A wanted mean nearest-neighbour distance for Sc3InN4 (Pm-3m): finding the right biaxial strain in the (001) plane

In this example, the biaxial strain in the (001) plane is sought at which the mean nearest-neighbour distance of Sc3InN4 (Pm-3m) reaches 2.2337 Å, within 0.0030 Å. The question is answered by calculations with WC in SIESTA. For this question, the settings at which runs can be carried out are -2.4, -1.6, -0.8 and 0 %, and no others.

The search is started at 0 %, where 2.2681 Å is obtained. The result obtained so far is too high. This can be corrected by using the fact that stretching a crystal usually moves its atoms apart. On that basis -0.8 % is chosen, giving 2.2499 Å. A straight line through the last two runs reaches the target at about -1.51 %. The nearest setting available is -1.6 %, where 2.2318 Å is obtained. The difference from the target, 2.2337 Å, is now within the tolerance, so the search can be ended.